This search looks for the pressure that gives BiVO4 (I4_1/amd) a minimum direct gap of 3.327 eV, to within 0.030 eV. Each run is a GLLB-SC calculation in GPAW 26.7.0. The geometries come from an earlier relaxation with PBEsol. Runs can be made at 0, 3, 6, 9 and 12 GPa only.

The first run, at 0 GPa, gives 3.685 eV. A result that is too high at an extreme setting leaves settings on one side only. The search therefore continued with 3 GPa. This run gave 3.499 eV. The last two runs define a straight line. It meets the target at about 5.8 GPa. The next run is at 6 GPa, the nearest setting. The result is 3.329 eV. The target is reached at 6 GPa, with 3.329 eV.

The table below lists all runs described above, in the order in which they were made.

```
pressure (GPa),minimum direct gap (eV)
0,3.685
3,3.499
6,3.329
```